Worked exercise: setting the density of Al4Sb2AsP (Cm) through the biaxial strain in the (100) plane

We wanted to find the biaxial strain in the (100) plane at which the density of Al4Sb2AsP (Cm) came to 3.70 g/cm³, within 0.01 g/cm³, and answered this with PBEsol calculations in VASP. Runs could be carried out only at -1, 0, +1 and +2 %, so the search was restricted to these settings.

We began at 0 % and obtained 3.75 g/cm³.

At this stage the value was too high. It is known that stretching a crystal usually lowers its density. The search therefore continued with +2 %, and the result was 3.64 g/cm³.

The linear estimate from the last two runs was about +0.9 %. The closest setting available was +1 %, and it gave 3.70 g/cm³.

The result was close enough to 3.70 g/cm³, within the tolerance, and the search stopped here.